At which pressure does the lattice parameter a of LiCl (rock salt) reach 4.934 Å, within 0.010 Å? This is answered by calculations with PBEsol in Quantum ESPRESSO 7.5. Calculations are available only at the following settings: 0, 2, 4 and 6 GPa.

At 0 GPa, the starting point, the calculation gives 5.064 Å.

The value so far is too high. Since pressure usually shortens the lattice parameters, the next run moves to 4 GPa, which gives 4.909 Å.

The target is enclosed by the runs at 0 GPa and 4 GPa. A run at 2 GPa, inside that range, gives 4.978 Å.

The target of 4.934 Å is bracketed by the neighbouring settings 2 GPa and 4 GPa, but it is reached by neither of them within the tolerance. The smaller deviation belongs to 4 GPa, with 4.909 Å. Drawing a straight line between the two results, the target would lie at about 3.3 GPa.

To close the protocol, the runs are listed below in the same order in which they were made.

```
pressure (GPa)	a (Å)
0	5.064
4	4.909
2	4.978
```